**An effective electron mass to order: picking from crystals of space group P3m1**

The goal is a crystal with an effective electron mass of 2.26 mₑ, within 0.05 mₑ, from a pool of 16 crystals of space group P3m1. Calculations with r2SCAN, run in VASP 6.6.1, check the candidates one by one. The structures themselves come from an earlier relaxation with PBEsol. The following table lists the band gap of the candidates, known from earlier calculations.

| candidate | band gap (eV) |
|---|---|
| Y2AsN | 1.553 |
| AlGaInN3 | 1.122 |
| LaAl3O6 | 2.918 |
| Al3Sb2As | 0.834 |
| Al6As5P | 1.738 |
| HfSi3C4 | 1.216 |
| ScBi3O6 | 1.839 |
| AlInBN3 | 1.292 |
| La3ScO6 | 3.831 |
| ScGa2InO6 | 2.594 |
| MgCd3O4 | 0.504 |
| Cd2HgSeS2 | 0.433 |
| ScGaInN3 | 2.085 |
| ZnHgS2 | 0.875 |
| Zn2TeSe | 1.068 |
| GdLuO3 | 4.497 |

Earlier results for crystals of space group P3m1 show that those with a larger band gap mostly have a larger effective electron mass. This guides the choice of the next candidate.

The search starts with ScGaInN3, whose effective electron mass turns out to be 0.42 mₑ. The value falls short, which calls for a larger band gap. Next comes La3ScO6, with 3.831 eV, and it yields 1.41 mₑ. The result is too low. Aiming higher, we pick a candidate with a larger band gap, namely GdLuO3 with 4.497 eV, and obtain 2.24 mₑ. That matches the target of 2.26 mₑ within the tolerance, so the search ends with this crystal.